Tuning the density of Rb2CaH4 (I4/mmm) by biaxial strain in the (110) plane

At what biaxial strain in the (110) plane would the density of Rb2CaH4 (I4/mmm) reach 2.53 g/cm³, within 0.01 g/cm³? Calculations with PBEsol in VASP were used to find out. Only a fixed set of settings was available for the simulations: -3, -2, -1 and 0 %.

The first run, at 0 %, gave 2.49 g/cm³.

With the current value too low, the search drew on a basic fact: stretching a crystal usually lowers its density. Following it, the next run was made at -2 % and gave 2.56 g/cm³.

A linear estimate from the last two runs put the target near -1.1 %, so the run was made at -1 %, the closest setting available. It gave 2.52 g/cm³.

That was close enough to 2.53 g/cm³, and the search ended after three runs.